Which of 16 lanthanum-doped crystals has a change in volume per atom of 5.1 %, within 0.3 %? We calculate the change in volume per atom for one candidate at a time, with PBEsol in GPAW.

Here is the distance to the site's neighbours of each candidate, as known from earlier calculations.

| candidate | crystal structure | defect | mean distance to neighbours (Å) |
|---|---|---|---|
| HfO2 | P2_1/c | La-doped, cell of 24 atoms | 2.3690 |
| SrSi2 | P4_132 | La-doped, cell of 48 atoms | 3.2253 |
| Ba3Sc2S6 | I4/mmm | La-doped, cell of 33 atoms | 3.3932 |
| BaSrAlGa3 | P3m1 | La-doped, cell of 24 atoms | 3.3915 |
| BaAuAs | P6_3/mmc | La-doped, cell of 24 atoms | 3.3660 |
| BaPtSi3 | I4mm | La-doped, cell of 25 atoms | 3.3147 |
| SrB4S7 | Pmn2_1 | La-doped, cell of 48 atoms | 3.1883 |
| Y | hcp | La-doped, cell of 36 atoms | 3.5587 |
| YScGaAu | P-43m | La-doped, cell of 32 atoms | 3.1067 |
| MgZn2O3 | I-4m2 | La-doped, cell of 30 atoms | 2.2678 |
| Ba3CdF8 | Pm | La-doped, cell of 24 atoms | 2.5051 |
| SrH2 | Pnma | La-doped, cell of 24 atoms | 2.4587 |
| In | bcc | La-doped, cell of 32 atoms | 3.3500 |
| Sr2Ca2SiGe | Pmn2_1 | La-doped, cell of 24 atoms | 3.0341 |
| BaSrSi4 | P2/m | La-doped, cell of 24 atoms | 3.1421 |
| BaNi2P4 | I4/mmm | La-doped, cell of 28 atoms | 3.4669 |

For lanthanum-doped crystals, earlier results link the two properties: when the distance to the site's neighbours is larger, the change in volume per atom is mostly smaller. We choose candidates with this in mind.

Candidate one is La-doped SrB4S7. The calculation gives −1.1 %.

Too low. La-doped MgZn2O3 has a smaller distance to the site's neighbours, 2.2678 Å. Its result is 4.9 %.

That matches the target of 5.1 %, and we stop here after two runs.